# Finding the strain along [11-20] under uniaxial stress that gave GaAs (wurtzite) a set volume per atom

Goal: a volume per atom of 22.535 Å³ (within 0.010 Å³) for GaAs (wurtzite), to be reached by adjusting the strain along [11-20] under uniaxial stress. All runs used PET-MAD-S 1.6 in UPET 0.3.1. Runs were possible only at -2.25, -1.5, -0.75 and 0 %.

The first run, at 0 %, gave 22.838 Å³. So far the result was too high. It is known that stretching a crystal usually gives it more volume. On that basis -1.5 % was chosen next. It gave 22.641 Å³. A linear estimate placed the target at about -2.31 %. The run was made at -2.25 % instead, as the nearest possible setting, and gave 22.539 Å³. This result was close enough to the target of 22.535 Å³, within the tolerance, and the search was finished.